Adjusting biaxial strain in its plane to reach a chosen minimum direct gap in VSbC2 (single layer)

This search varies the biaxial strain in its plane for VSbC2 (single layer). The target minimum direct gap is 1.287 eV, within 0.010 eV. Each run is a calculation with PBEsol in Quantum ESPRESSO. Runs are possible only at -1.2, 0, +1.2 and +2.4 %.

The first run, at 0 %, gives 1.448 eV.

Too high. With one run, the way to go is unclear. The second run, at +2.4 %, gives 1.284 eV. The setting +2.4 % gives 1.284 eV, which meets the target. The search used two runs.